We are looking for a crystal among 10 crystals of space group P3m1 whose minimum direct gap is 0.769 eV, give or take 0.070 eV. Each candidate is calculated separately with AM05 in Elk. Structure relaxation was done beforehand, using PBEsol. We already know the mean atomic mass of all candidates. Here it is:

| candidate | mean atomic mass (u) |
|---|---|
| ZnCd2SeS2 | 72.22 |
| ScBN2 | 20.95 |
| ScAl2InN4 | 33.72 |
| AlInAsP | 61.92 |
| Si3Ge | 39.22 |
| ScGaN2 | 35.67 |
| ZnHgSeS | 94.25 |
| YScAlN3 | 33.81 |
| AlGa2Sb2As | 80.81 |
| MgZnSeS | 50.18 |

The choice is guided by what earlier results show for crystals of space group P3m1: where the mean atomic mass is higher, the minimum direct gap is mostly smaller.

1. We start with ScBN2, which gives 1.962 eV.
2. Since the result is too high, the next candidate should have a higher mean atomic mass. We take AlInAsP (61.92 u) and get 1.243 eV.
3. From a straight line through the last two results, the target should sit at a mean atomic mass of about 88.93 u. ZnHgSeS, with 94.25 u, is the nearest remaining candidate and gives 0.294 eV.
4. A linear estimate from the last two results points to a mean atomic mass of roughly 78.07 u. The closest candidate left is AlGa2Sb2As, at 80.81 u, which gives 0.222 eV.
5. The result for AlGa2Sb2As breaks the rule of thumb, a reminder that the mean atomic mass is not the only factor. The search continues. To bring the result up, we choose ZnCd2SeS2, whose mean atomic mass of 72.22 u is lower. Its result is 0.724 eV.

This crystal meets the target of 0.769 eV within the tolerance, so we stop after five runs.